### Which of the crystals of space group Fmm2 has the wanted density

Task: pick out, from 12 crystals of space group Fmm2, one with a density of 9.38 g/cm³ (within 0.30 g/cm³). The density comes from PBE runs in the unnamed code, one crystal per run. The mean atomic mass of each candidate is known in advance. Here it is.

| candidate | mean atomic mass (u) |
|---|---|
| Si4GeSn3 | 68 |
| Cr2Fe2Ni | 55 |
| Na3PSe2S2 | 40 |
| NiPdRu | 89 |
| GaIn3As2P2 | 78 |
| MgZnCd4PdPt | 105 |
| FeCo3B2 | 42 |
| Li3PSe2S2 | 34 |
| Rb2HfI3Cl3 | 93 |
| Al2In2AsP3 | 56 |
| K3PSe2S2 | 46 |
| NiIr3Si2Ge2 | 105 |

We use a rule from earlier results for crystals of space group Fmm2. A higher mean atomic mass usually comes with a higher density. This guides the choice.

First up is Al2In2AsP3, with a result of 3.89 g/cm³. Too low. The next candidate should have a higher mean atomic mass. We take Rb2HfI3Cl3 (93 u), which gives 3.86 g/cm³. This goes the wrong way. Rb2HfI3Cl3 breaks the rule of thumb, which shows that the mean atomic mass alone does not decide. The search continues. A higher mean atomic mass should bring the value up. So we try MgZnCd4PdPt, at 105 u. The result is 9.51 g/cm³. So this crystal is the one sought. We stop here.